# Reaching a target maximum atomic spin moment in Ba2TaFeO6 (P4/mmm) by varying the biaxial strain in the (001) plane

The aim is to find the biaxial strain in the (001) plane at which the maximum atomic spin moment of Ba2TaFeO6 (P4/mmm) reaches 3.608 μB, within 0.010 μB. Calculations with PBE in GPAW are used to answer this. Runs can be performed at -1.5, 0, +1.5 and +3 %, and at no settings in between.

The first run, at 0 %, gives 3.532 μB.

The result falls short of the target, and one run is not enough to tell which way to go. At +1.5 %, the second run yields 3.606 μB. That value is close enough to the target of 3.608 μB, and no further runs are needed.